Which of 11 crystals that contain lanthanum has a density of states near the Fermi level of 0.56 states/eV per atom, within 0.02 states/eV per atom? To find out, we calculate the density of states near the Fermi level with r2SCAN in VASP for one candidate after another. The atomic positions and cell shapes were taken from a prior relaxation with PBEsol. The mean atomic mass of each candidate is already known and is listed below.

| candidate | structure | mean atomic mass (u) |
|---|---|---|
| LaScTi2O6 | Cm | 37.56 |
| LaMnGa2 | P4/mmm | 83.32 |
| LaNi2Ge2 | I4/mmm | 80.31 |
| LaC2 | I4/mmm | 54.31 |
| LaTiO3 | cubic perovskite | 46.95 |
| KLaHfRuO6 | F-43m | 55.36 |
| LaCo2Si2 | I4/mmm | 62.59 |
| LaFeS3 | cubic perovskite | 58.19 |
| La2CuS4 | I4/mmm | 67.09 |
| La3Mn3Al2C2 | P-4m2 | 65.95 |
| LaPd | Cmcm | 122.66 |

Among crystals that contain lanthanum, a higher mean atomic mass has mostly gone with a higher density of states near the Fermi level in earlier results. We use this to pick the next candidate. The first candidate is LaScTi2O6, whose density of states near the Fermi level comes out at 0.36 states/eV per atom. Since the value falls short of the target, LaCo2Si2 was taken next because of its higher mean atomic mass of 62.59 u. The result is 0.60 states/eV per atom. The last two results, joined by a straight line, suggest a mean atomic mass of about 58.42 u. Among those left, LaFeS3 (58.19 u) is closest. The result is 0.55 states/eV per atom. That is within tolerance: LaFeS3 gives 0.55 states/eV per atom. The search is finished after three runs.